**Search over pressure for a target volume per atom in Li2Se (antifluorite)**

This entry records the search for the pressure at which the volume per atom of Li2Se (antifluorite) reaches 14.92 Å³, within 0.20 Å³. Each run is a PBEsol calculation performed in the unnamed plane-wave code. Calculations are available only at the following settings: -2, -1, 0, 0.3, 0.7, 1.5, 3, 5, 7.5 and 10 GPa.

The search begins at 0.7 GPa, where the result is 17.18 Å³. So far the result is too high. It is known that pressure lowers the volume per atom. The search therefore moves to 5 GPa, which yields 15.62 Å³. Linear estimation from the two latest results suggests a setting of about 6.93 GPa. The nearest one available, 7.5 GPa, returns 14.96 Å³. This lies within the tolerance around the target of 14.92 Å³, and the search ends after three runs.